**Selecting from bismuth-doped crystals that contain silicon by substitution energy**

This entry records a search among 9 bismuth-doped crystals that contain silicon for one with a substitution energy of 2.239 eV, within 0.300 eV. Candidates are calculated one after another with PET-OMat-S, using UPET 0.3.1. The candidates and their change in volume per atom, taken from earlier calculations, are shown below.

```
candidate,crystal structure,defect,change in volume (%)
SiGe3Sn2N8,Pm,"Bi-doped, cell of 28 atoms",1.6
Si2GeC,P3m1,"Bi-doped, cell of 36 atoms",2.0
HfSi2SnO8,I-4m2,"Bi-doped, cell of 36 atoms",4.3
Cu2HgSiTe4,I-42m,"Bi-doped, cell of 32 atoms",0.5
SiSn3O8,Cmmm,"Bi-doped, cell of 24 atoms",3.5
Hf2SiC,Pmn2_1,"Bi-doped, cell of 32 atoms",2.9
Si3N4,P6_3/m,"Bi-doped, cell of 28 atoms",6.2
CdSiP2,I-42d,"Bi-doped, cell of 40 atoms",1.4
CdCu2SiTe4,I-42m,"Bi-doped, cell of 32 atoms",0.5
```

The choice is guided by earlier results for bismuth-doped crystals that contain silicon: in these, the substitution energy is mostly higher where the change in volume per atom is larger. Bi-doped Cu2HgSiTe4 is tried first and gives 0.989 eV. Since this lies below the target, the next candidate is Bi-doped CdSiP2, with a larger change in volume per atom of 1.4 %. It gives 1.884 eV. As the result is too low, the search moves to a larger change in volume per atom, choosing Bi-doped SiGe3Sn2N8 (1.6 %). This gives 3.067 eV. The search ended without a match. Going by the results so far and the rule that guided the search, the wanted crystal should have a change in volume per atom between 1.4 % and 1.6 %, but none of the untried candidates falls within that range. The closest result was that of Bi-doped CdSiP2, at 1.884 eV.